Question: which strain along [100] under uniaxial stress brings the minimum direct gap of Si3GeO8 (Pmmm) to 6.701 eV, within 0.009 eV? We use PBE0@PBE calculations in GPAW to find out. We did not relax the structures with the same method. The relaxation was done before, with r2SCAN. Pick the setting from this list: 0, +0.5, +1 and +1.5 %. Other values cannot be run.

We start at 0 %. The result is 6.880 eV.
Our first run took an end setting. The value came out too high. So we can only move in one direction. We try +0.5 % and get 6.822 eV.
A linear estimate from the last two runs gives about +1.54 %. The nearest setting available is +1.5 %. There we get 6.706 eV.
The result is within the tolerance. The search is done.